Target formation energy among crystals that contain molybdenum

Sought is a crystal among 11 crystals that contain molybdenum whose formation energy is -0.738 eV/atom (within 0.030 eV/atom). Candidates are calculated one after the other with rVV10, using the unnamed code. For reference, mean nearest-neighbour distance is listed below for all candidates, taken from calculations made earlier.

| candidate | structure | mean nearest-neighbour distance (Å) |
|---|---|---|
| W2MoS6 | P3m1 | 2.439 |
| W3MoSe8 | P-6m2 | 2.572 |
| TiVMo2S8 | P-1 | 2.413 |
| WMo3Se6S2 | P3m1 | 2.527 |
| Mo3SnTe8 | Pm | 2.826 |
| ZrMo2Sn2S10 | P-3m1 | 2.543 |
| NbW2MoTe8 | P-6m2 | 2.786 |
| NbWMo2Se8 | Pmm2 | 2.580 |
| Mo2TeS3 | P3m1 | 2.498 |
| CrMoS4 | P-6m2 | 2.378 |
| NbWMo2Se8 | P-6m2 | 2.587 |

Previous calculations on crystals that contain molybdenum mostly show a higher formation energy for those with a larger mean nearest-neighbour distance. The search was guided accordingly.

The search is started with NbWMo2Se8 (Pmm2). Its formation energy is found to be -0.606 eV/atom. The value lies above the target, and a candidate with a smaller mean nearest-neighbour distance is taken: WMo3Se6S2 (2.527 Å), which gives -0.654 eV/atom. The linear estimate from the last two results is a mean nearest-neighbour distance of about 2.434 Å. The remaining candidate nearest to that is W2MoS6, at 2.439 Å, and it gave -0.923 eV/atom. Fitting a straight line to the last two results gives a mean nearest-neighbour distance of about 2.500 Å. So Mo2TeS3 is next, at 2.498 Å. Its result is -0.720 eV/atom. The search is complete at this point. The crystal sought is this one, found after four runs.